Using VASP with PBE, we screen 8 crystals of space group P-3m1 one by one for a volume per atom of 5.72 Å³ within 0.60 Å³. Each candidate's mean atomic mass is available beforehand:

```
candidate  mean atomic mass (u)
Be2Cd2O                      52
Re2Sb3                      148
CaTl2H2                      90
Ca3Zr2N                      53
Li3B2H9                       4
B3As2                        36
Zr3H2                        55
MnRuN2                       46
```

Guided by earlier results, in which crystals of space group P-3m1 with a higher mean atomic mass mostly show a larger volume per atom, the search proceeds accordingly. The first candidate, MnRuN2, gives 9.11 Å³. Since the value lies above the target, we turn to B3As2, whose mean atomic mass is lower at 36 u. It gives 11.92 Å³. The result of B3As2 moved away from the target, against the rule of thumb, so the mean atomic mass is not all that counts. The search continues. To lower the result, the next candidate has a lower mean atomic mass: Li3B2H9 at 4 u, yielding 6.00 Å³. With this result, the crystal matching 5.72 Å³ is found.